We look for a crystal with a band gap of 2.0 eV, allowing 0.1 eV. There are 10 candidates, all crystals of space group C2/m. The calculations use PW91 in FLEUR, one candidate at a time. The structures come from an earlier relaxation with PBE.

The mean atomic mass of each candidate is already known:

| candidate | mean atomic mass (u) |
|---|---|
| Sc3InN4 | 38.21 |
| Ge3SnO8 | 38.72 |
| CuAgPd2 | 96.06 |
| YSc2InN4 | 43.71 |
| Sc2Al2InN5 | 32.87 |
| AgHgPd2 | 130.32 |
| Hf2CN | 95.75 |
| Bi4PBrO4 | 101.08 |
| Mg2ZnO3 | 27.00 |
| Mo6C5 | 57.80 |

We choose by mean atomic mass. For crystals of space group C2/m, a higher mean atomic mass has mostly gone with a smaller band gap.

The first candidate is YSc2InN4. Its band gap comes out as 1.0 eV. Below the target. The next candidate, Mg2ZnO3, has a lower mean atomic mass of 27.00 u. It gives 2.9 eV. Linear estimate for the mean atomic mass: about 34.92 u. Nearest remaining candidate: Sc2Al2InN5, with 32.87 u. Result: 1.2 eV. Step back over the results. The rule and the values so far bound the mean atomic mass from 27.00 u to 32.87 u. No untried candidate fits inside these bounds. Best value reached: 1.2 eV, for Sc2Al2InN5. Runs made in total: three runs.